# Which of the silicon-doped crystals that contain nitrogen has the wanted substitution energy

The task: among 11 silicon-doped crystals that contain nitrogen, find one with a substitution energy of 3.71 eV, give or take 0.20 eV. Each candidate is calculated separately with PET-MAD-S 1.6, using UPET 0.3.1. The table below lists the distance to the site's neighbours of each candidate, known from earlier calculations.

```
candidate   crystal structure                                                              defect  mean distance to neighbours (Å)
AlGaIn2N4                 I-4                                          Si-doped, cell of 32 atoms                             1.82
In3P2N                   P3m1                                          Si-doped, cell of 24 atoms                             2.56
YAl4GaN6                   Cm                                          Si-doped, cell of 24 atoms                             1.83
GaN               zinc blende                                          Si-doped, cell of 32 atoms                             1.78
AlBN2                    P3m1  Si-doped, −1% biaxial strain in the (0001) plane, cell of 36 atoms                             1.77
Ti2CN                  P4/mmm                                          Si-doped, cell of 32 atoms                             2.31
Hf2Ti4C3N3                 Cm                                          Si-doped, cell of 24 atoms                             2.34
Sc3AlN4                I4/mmm                                          Si-doped, cell of 32 atoms                             2.16
GaAlN2                 Pmn2_1                                          Si-doped, cell of 32 atoms                             1.78
Y2ScInN4                I-4m2                                          Si-doped, cell of 32 atoms                             2.22
Hf3CN2                  P-3m1                                          Si-doped, cell of 24 atoms                             2.44
```

This trend holds for silicon-doped crystals that contain nitrogen in earlier results: a larger distance to the site's neighbours mostly comes with a higher substitution energy. It helps us decide which candidate to try.

We start with Si-doped Sc3AlN4, which gives 1.66 eV. Since the result is too low, Si-doped Hf3CN2 comes next. Its distance to the site's neighbours of 2.44 Å is larger. The calculation gives 3.90 eV. This crystal fits the target, and the search is done.